A target elastic constant C11 among crystals that contain antimony

Task: find, among 11 crystals that contain antimony, a crystal whose elastic constant C11 is 175 GPa (tolerance 8 GPa). Method: SevenNet-l3i5, program: SevenNet 0.13.0, one candidate per run.

Earlier calculations give the volume per atom for each candidate, as listed below.

```
candidate      structure  volume per atom (Å³)
Sc6BiSb            P-6m2                 23.28
TiCrCoNiSb2          R3m                 17.16
AlGa2Sb3            P3m1                 29.78
Ru3Sb         Cu3Au type                 15.21
Al2SbAs            P-4m2                 27.23
Sr2NbSbO6         P4/mmm                 14.52
Ga2SbAs             P3m1                 26.67
In4SbAs2P            R3m                 30.57
In2SbAs            P-4m2                 33.02
Al5SbAs3P            R3m                 24.21
GaSb         zinc blende                 29.32
```

For crystals that contain antimony, earlier results indicate that the elastic constant C11 is mostly lower where the volume per atom is larger. The choice of candidates follows this trend.

We start with Sc6BiSb. The result is 99 GPa.

The last result is too low, so the next candidate has a smaller volume per atom: TiCrCoNiSb2, with 17.16 Å³. It gives 176 GPa.

This crystal meets the target 175 GPa within the tolerance, so it is the one sought. The search ends after two runs.